Among 15 crystals that contain tin, a crystal with a longitudinal speed of sound of 6.506 km/s (tolerance 0.200 km/s) was sought. Each candidate was calculated in turn with PET-OMat-S in UPET 0.3.1.

For all candidates, the mean atomic mass was available beforehand, as listed below.

| candidate | mean atomic mass (u) |
|---|---|
| Fe2SnPbO6 (R3) | 53.36 |
| Co2SnPb3 (Fmm2) | 143.03 |
| Si2SnC3 (P6_3mc) | 35.15 |
| Si3Ge2SnN8 (Pm) | 32.88 |
| VSnPbC (P3m1) | 97.22 |
| SiGe7Sn2 (Imm2) | 77.39 |
| Co2NiAuSn4 (P2/m) | 106.05 |
| Zr5SnN6 (C2/m) | 54.91 |
| NiPdSn8 (C222) | 111.48 |
| Si8GeSn3 (P1) | 54.45 |
| MnCu2SnSe2S2 (P-42_1m) | 65.35 |
| Zr5SnN8 (F-43m) | 49.06 |
| CoCu2Sn (Pmmn) | 76.18 |
| CuAg3Au2Sn2 (Amm2) | 127.31 |
| PbSnS2 (R-3m) | 97.51 |

Among crystals that contain tin, earlier data showed mean atomic mass and longitudinal speed of sound mostly moving in opposite directions: a higher mean atomic mass usually meant a lower longitudinal speed of sound. Candidates were picked accordingly.

Co2NiAuSn4 was calculated first. Its longitudinal speed of sound came out at 4.044 km/s.

To bring the value up, a lower mean atomic mass was needed. Zr5SnN6, at 54.91 u, was calculated and returned 6.563 km/s.

This crystal satisfied the criterion, and the search was closed.